A screen of crystals that contain nitrogen for a chosen density

Among 15 crystals that contain nitrogen, we look for a density of 12.522 g/cm³, allowing a tolerance of 0.300 g/cm³. The density is computed with vdW-DF-cx in SIESTA, one candidate at a time.

The following table gives the mean atomic mass, which is known for all candidates.

```
candidate,mean atomic mass (u)
Hf3AlN2 (Immm),98
WMoN2 (Pmm2),77
Y3GaN4 (R-3m),49
Zr4CN3 (C2/m),52
AlInSbN (R3m),69
Sc5In2N7 (C2/m),39
TaNb4CrN6 (P3m1),57
HfTa3N4 (C2/m),97
TaNbN2 (P-6m2),75
InBSbN (R3m),65
MgAl2GeN4 (I-4),26
Y2ScAlN4 (Cmmm),38
AlInSbN (Cm),69
Ti2TaNbN4 (P2/m),53
Sn3N4 (Fd-3m),59
```

The choice of the next candidate follows a tendency seen in earlier results for crystals that contain nitrogen, where a higher mean atomic mass mostly goes with a higher density.

The search begins with Y2ScAlN4. Its density is 5.056 g/cm³. With the result below the target, we continue with WMoN2, whose mean atomic mass is higher at 77 u. It gives 12.602 g/cm³. This value agrees with the target of 12.522 g/cm³ within the tolerance, so this crystal is the one looked for.